This search looks for the strain along [11-20] under uniaxial stress that brings the volume per atom of CdHgS2 (P3m1) to 25.280 Å³ (tolerance 0.010 Å³). Calculations use PBEsol in VASP. The available settings are limited to -2, -1, 0, +1 and +2 %, and the answer must be sought among these.

The first run, at 0 %, gives 25.166 Å³. With the value too low and knowing that stretching a crystal usually gives it more volume, we step over to +2 %. That run gives 25.286 Å³. Good enough. At +2 % the result is 25.286 Å³, so we stop here after two runs. For the record, interpolation between runs puts exactly 25.280 Å³ at about +1.90 %.